# Finding the biaxial strain in the (100) plane that gives Sr2TiRuO6 (I4/m) a set mean nearest-neighbour distance

The mean nearest-neighbour distance of Sr2TiRuO6 (I4/m) depends on the biaxial strain in the (100) plane. We look for the setting that gives 2.110 Å, within 0.001 Å. Each run uses MACE-MPA-0 in MACE. The runs exist for -0.5, 0, +0.5 and +1 %, and for no other settings.

We start at 0 %. The result is 2.114 Å.
Physics points the way here: stretching a crystal usually moves its atoms apart. With the value too high, we pick -0.5 %. The result is 2.110 Å.
This is close enough. We end the search here.